This search goes through 13 films with (11-20) faces to find an ionisation energy of 5.27 eV, within 0.07 eV. We calculate the ionisation energy with WC in GPAW 26.7.0 for one crystal at a time. We use crystal structures that r2SCAN relaxed beforehand.

Earlier calculations provide the following values of the band gap for the candidates.

\begin{tabular}{lrrr}
\hline
candidate & crystal structure & film & band gap (eV) \\
\hline
ZnHgSeS(11-20) & P3m1 & 8.1 Å & 1.4 \\
YTlS2(11-20) & R-3m & 4.0 Å & 2.5 \\
GaInAsN(11-20) & P3m1 & 3.8 Å & 1.9 \\
Cd2PCl(11-20) & R3m & 6.5 Å & 1.4 \\
Ga2PN(11-20) & P3m1 & 7.0 Å & 1.1 \\
CaBe2As2(11-20) & P-3m1 & 5.8 Å & 1.1 \\
Sn3Te2Se(11-20) & P-3m1 & 4.4 Å & 1.0 \\
GePb3C2(11-20) & P3m1 & 5.9 Å & 0.4 \\
MgBeHgS3(11-20) & P3m1 & 7.7 Å & 1.9 \\
ZnCdSe2(11-20) & R3m & 6.2 Å & 1.7 \\
ZnCdTeSe(11-20) & R3m & 4.3 Å & 2.1 \\
LuZnCuAs2(11-20) & P3m1 & 8.1 Å & 0.5 \\
B3SbAs2(11-20) & P3m1 & 7.0 Å & 0.4 \\
\hline
\end{tabular}

To choose among the candidates, the search uses what earlier results show for films with (11-20) faces, namely that a larger band gap mostly comes with a higher ionisation energy. The first candidate, B3SbAs2(11-20), gives 4.95 eV. The result lies below the target. We therefore turn to LuZnCuAs2(11-20), whose band gap of 0.5 eV is larger, and obtain 4.11 eV. The value for LuZnCuAs2(11-20) moves the wrong way. Clearly the band gap is not all that counts. A larger band gap should raise the value, so we try GaInAsN(11-20) (1.9 eV) and find 5.30 eV. This value meets the target of 5.27 eV, so the search has found its crystal.